For InGaZnO4 (R3m), the question is which biaxial strain in the (10-10) plane brings the minimum direct gap to 1.678 eV, within 0.006 eV. Runs with r2SCAN in VASP 6.6.1 settle it. We are restricted to the settings -1, -0.5, 0, +0.5 and +1 %, since these are the only ones for which calculations can be run.

Starting at 0 %, we find 1.720 eV. That lies above the target, but from one point we cannot yet tell the direction. A second run at -1 % gives 1.744 eV. Turning round after a step in the wrong direction, we try +1 % and find 1.634 eV. With the target between the values at 0 % and +1 %, the next step is +0.5 %, lying between these two. It yields 1.677 eV. This lies within the tolerance of the target, so the search ends after four runs. Exactly 1.678 eV would lie, by interpolation between the runs, at about +0.488 %.

Taken together, the runs just described form the sequence shown in the table below.

```
strain (%)	minimum direct gap (eV)
0	1.720
-1	1.744
1	1.634
0.5	1.677
```